The aim is to find the strain along [100] under uniaxial stress at which the band gap of SrCa2F6 (I4/mmm) reaches 6.784 eV, within 0.005 eV. This is determined with PBEsol calculations in CP2K. Runs are available at -1.5, 0, +1.5 and +3 % and at no intermediate or further settings.

At 0 %, the first calculation gives 6.881 eV. This is too high. Since one run does not show which direction to go, a second run is made at -1.5 %. It gives 6.884 eV. The wrong direction was chosen in the last step, so the next setting is +1.5 %. It gives 6.836 eV. The direction was right, but a larger step is needed. At +3 %, the result is 6.787 eV. This is within the tolerance, so the search ends after four runs.